Goal: a band gap of 0.438 eV, within 0.100 eV, among 13 crystals of space group C2/m. Candidates are calculated singly with LDA (VWN) in FLEUR MaX-R8.1. Before these calculations, all structures were relaxed with a different method, PBE+D3(BJ). Each candidate comes with its mean atomic mass, which is already known:

| candidate | mean atomic mass (u) |
|---|---|
| AuBiCl4 | 91 |
| MgCdCl4 | 46 |
| ZrHfO4 | 56 |
| Cd3Bi2S2Cl8 | 74 |
| Sb2Te3 | 125 |
| Zr2PtSnS8 | 63 |
| ZrPtS4 | 69 |
| LiBiBr4 | 89 |
| Bi4AsTe4I | 155 |
| GaCuBr4 | 75 |
| ZrSnSe4 | 88 |
| Bi2Te3 | 160 |
| ZrHf3S8 | 74 |

Earlier results hold a useful trend for crystals of space group C2/m. Their band gaps mostly fall as their mean atomic masses rise, so a higher mean atomic mass points to a smaller band gap, and this guides the choice.

The first candidate is ZrPtS4, with a band gap of 0.295 eV. Below the target: the next choice is ZrHfO4, with a lower mean atomic mass of 56 u, giving 4.015 eV. This is too high, so the next candidate has a higher mean atomic mass: Zr2PtSnS8, at 63 u. It gives 0.469 eV. This crystal is the one sought, and the search ends.